This memo sets out a search for the biaxial strain in the (0001) plane giving CdHgTeS (P3m1) a mean nearest-neighbour distance of 2.6012 Å within 0.0006 Å, using PBEsol calculations in Quantum ESPRESSO. Calculations can only be run at the following settings: -1.5, -1, -0.5 and 0 %.

A first calculation at 0 % yields 2.6051 Å.

Because stretching a crystal usually moves its atoms apart, a value that is too high points towards −1 %. That setting is run next and yields 2.5972 Å.

The last two runs, joined by a straight line, point to about −0.49 %. The run at −0.5 %, the nearest available, gives 2.6012 Å.

The result is within tolerance of the target of 2.6012 Å, and the search closes here.